Setting the band gap of Si4SnC5 (P3m1) through the shear strain between [1-100] and [11-20]

Runs with HSE06@PBE in GPAW are to find the shear strain between [1-100] and [11-20] at which the band gap of Si4SnC5 (P3m1) is 1.455 eV, within 0.010 eV. Geometries come from an earlier relaxation with PBE. Only 0, +1.12, +2.25 and +3.38 % are available as settings.

Start at +2.25 %, giving 1.545 eV. The result is too high. To find the direction, a run at 0 % follows: 1.727 eV. The last two points, joined by a straight line, give about +3.4 %. Closest available is +3.38 %, giving 1.449 eV. The target of 1.455 eV is met within tolerance, so the search stops here.